For 9 crystals that contain gallium, WC calculations in Elk determine the density of states near the Fermi level one crystal at a time until one matches 0.33 states/eV per atom within 0.01 states/eV per atom. All structures use geometries that PBEsol relaxed beforehand.

We already know the mean atomic mass of every candidate, as the following table shows.

```
candidate   structure  mean atomic mass (u)
Li3Ga           Fm-3m                 22.64
LiGa3      Cu3Au type                 54.03
LiGaAgPt        F-43m                 94.90
LaGaPb       P6_3/mmc                138.61
YGa3       Cu3Au type                 74.52
GaSb             Cmcm                 95.74
GaCo        CsCl type                 64.33
LiGaCdPt        F-43m                 96.04
Li2GaPd         F-43m                 47.51
```

For crystals that contain gallium, earlier results link a higher mean atomic mass to a lower density of states near the Fermi level in most cases, and the choice of the next candidate follows this trend. For YGa3, the first candidate, the calculation yields 0.40 states/eV per atom. Too high, so we choose LiGaCdPt, whose mean atomic mass is higher at 96.04 u. Its result is 0.29 states/eV per atom. A linear estimate through the last two results gives a mean atomic mass of about 88.21 u for the target. LiGaAgPt, at 94.90 u, comes closest among those left and yields 0.32 states/eV per atom. This crystal meets the target, and the search ends.